NbVO5 (Cm): the biaxial strain in the (001) plane required for a prescribed mean nearest-neighbour distance

Calculations at the r2SCAN level in the unnamed code were used to locate the biaxial strain in the (001) plane at which NbVO5 (Cm) attains a mean nearest-neighbour distance of 1.738 Å, to within 0.001 Å. Runs can be carried out only at -3.6, -2.4, -1.2 and 0 %, with no intermediate settings.

At 0 %, the initial run returns 1.760 Å. So far the value is too high. It is known that stretching a crystal usually moves its atoms apart, and the search therefore continues with −1.2 %, for which we obtain 1.752 Å. From a straight line through the last two points, the target should lie at roughly −3.3 %. The run at −3.6 %, the nearest setting available, yields 1.738 Å. This value is within the tolerance, so the search ends after three runs.

The table below lists all of the runs described above, in the order in which they were carried out.

| strain (%) | mean nearest-neighbour distance (Å) |
|---|---|
| 0 | 1.760 |
| −1.2 | 1.752 |
| −3.6 | 1.738 |